Candidates from 10 crystals that contain oxygen are calculated one by one with BEEF-vdW in VASP 6.6.1 until one has an elastic constant C33 of 100.07 GPa within 5.00 GPa. Values of mean nearest-neighbour distance for all candidates, taken from earlier calculations, are as follows.

```
candidate           mean nearest-neighbour distance (Å)
Sb2SeO2 (I4/mmm)                                 2.4717
BaBiAsO6 (P312)                                  2.0139
SiO2 (I-42d)                                     1.6251
Ca6SiGeO2 (P4/mmm)                               2.5683
Sr2PbO4 (I4/mmm)                                 2.2273
Y2Sc2O (P4/mmm)                                  2.5299
SnO2 (I-42d)                                     1.9774
Sr2SiO4 (I4/mmm)                                 2.0522
CaBiAsO6 (P312)                                  1.9765
ScAuO2 (R-3m)                                    2.0996
```

Earlier results for crystals that contain oxygen show that those with a larger mean nearest-neighbour distance mostly have a higher elastic constant C33, which guides the choice. The search begins with SnO2, with an elastic constant C33 of 15.34 GPa. Being too low, the result calls for a larger mean nearest-neighbour distance. Sr2PbO4, with 2.2273 Å, gives 186.19 GPa. Linearly, the last two results point to a mean nearest-neighbour distance of about 2.1013 Å. Among the remaining candidates, ScAuO2 (2.0996 Å) is closest. It gives 321.88 GPa. ScAuO2 moved away from the target despite the rule of thumb, showing that the mean nearest-neighbour distance does not decide alone. The search continues. Being too high, the result calls for a smaller mean nearest-neighbour distance. BaBiAsO6, with 2.0139 Å, gives 98.32 GPa. It is thus the crystal sought, identified after four runs.